Exercise: which of 11 crystals of three elements has a minimum direct gap of 4.027 eV, within 0.100 eV? The minimum direct gap is calculated one candidate at a time with LDA in VASP. Structural relaxation was carried out separately, with PBEsol, prior to these calculations.

The table lists the known mean atomic mass of every candidate.

| candidate | structure | mean atomic mass (u) |
|---|---|---|
| Tl2SiSe3 | P-1 | 112.3 |
| AlPO4 | P2_1 | 20.3 |
| AlGaO3 | R3 | 28.9 |
| NbTlO3 | Pbcm | 69.1 |
| SrCdF4 | R-3m | 46.0 |
| SrSnO3 | P4/mbm | 50.9 |
| SrSO3 | P2_1/m | 33.5 |
| ScInO3 | R32 | 41.6 |
| Zn2SeS | Cm | 60.4 |
| CdSO3 | P2_1/m | 38.5 |
| AlGa3O6 | R3 | 33.2 |

For crystals of three elements, earlier results indicate that the minimum direct gap is mostly smaller where the mean atomic mass is higher. The choice of candidates follows this trend.

We begin with ScInO3 and obtain 3.097 eV.

The result falls short of the target. We therefore choose AlPO4, whose mean atomic mass is lower (20.3 u), and obtain 5.364 eV.

A linear estimate based on the last two runs points to a mean atomic mass of about 32.9 u. AlGa3O6, at 33.2 u, is the nearest remaining choice and gives 3.537 eV.

Linear estimate from the last two points: a mean atomic mass of about 29.7 u. The closest remaining candidate is AlGaO3, at 28.9 u, which gives 4.064 eV.

This is the required crystal. The search took four runs.